Search over strain along a shortest lattice vector under uniaxial stress for WMoS4 (single layer). Goal: minimum direct gap 1.74 eV ± 0.01 eV. Each run uses PBEsol in VASP. Runs are available only at -2, -1, 0, +1 and +2 %.

The first run, at 0 %, gives 1.82 eV. This is above the target. To find which way to go, a second run follows at −2 %. It gives 1.85 eV.

Moving the other way, to +1 %, gives 1.78 eV. The last two runs, joined by a straight line, put the target near +2.7 %. The run at +2 %, the closest setting available, gives 1.74 eV. This meets the target of 1.74 eV within tolerance, so no further runs are needed.